Among 14 crystals of four elements, we look for an effective hole mass of 0.933 mₑ, within 0.100 mₑ. One candidate at a time, PBEsol calculations in VASP 6.6.1 give the effective hole mass. We take the structures from an earlier relaxation with PBE.

Previous calculations supply the minimum direct gap for all candidates. We list them here.

| candidate | minimum direct gap (eV) |
|---|---|
| GaInTeSe (C2) | 0.38 |
| Cs2RbGe3I9 (P-3m1) | 0.58 |
| HfSi2SnO8 (Cmmm) | 2.48 |
| ZrTi5N4O6 (Cm) | 1.64 |
| HfPbO2F2 (R3m) | 3.49 |
| BaTiH2S2 (Pmm2) | 0.60 |
| HfZn2SnO6 (R3) | 2.43 |
| YScAl2O6 (P-3m1) | 3.99 |
| YScTa2O8 (C2) | 3.87 |
| Y2ScAlO6 (Fm-3m) | 2.53 |
| ZrTi2GeO8 (Imm2) | 1.40 |
| Na2TaAsO6 (R-3) | 2.44 |
| Ba7CaSn8O24 (Pm-3m) | 0.42 |
| Sr2GaAgO4 (P4/mmm) | 1.60 |

The choice of candidates follows earlier results for crystals of four elements, in which those with a larger minimum direct gap mostly show a larger effective hole mass. The first candidate is HfSi2SnO8, and its effective hole mass comes out as 1.550 mₑ. The result is too high. Next comes ZrTi5N4O6, whose minimum direct gap is smaller at 1.64 eV, and it yields 0.854 mₑ. That makes this crystal the one we want, and we stop here.